Exercise: at which biaxial strain in the (001) plane does the volume per atom of MgSc2Ga2 (P4/mbm) reach 20.02 Å³, within 0.01 Å³? We answer this with calculations using r2SCAN in VASP 6.6.1. Only the following settings can be computed: 0, +0.5, +1 and +1.5 %.

At 0 %, the first calculation gives 19.89 Å³. The value so far is too low. We know that stretching a crystal usually gives it more volume. So the next setting is +0.5 %, on the side this points to. It gives 19.95 Å³. A straight line through the last two runs reaches the target at about +1.08 %. The nearest setting available is +1 %. It gives 20.01 Å³. That is within the tolerance, and no further run is needed.